We look for the share of Ge replaced by Si that gives Ge3N4 (I-43d) a band gap of 5.9 eV, within 0.1 eV. Each run is a PBE0@PBE calculation in GPAW 26.7.0. We did not relax the structures with the same method. The relaxation was done before, with PBEsol. The available settings are 0, 16.7, 50, 83.3 and 100 %. No other values can be used.

The first run is at 100 %. It gives 6.2 eV. Our first run took an end setting. The value came out too high. So we can only move in one direction. We try 83.3 % and get 5.9 eV. This is within the tolerance, so the search ends.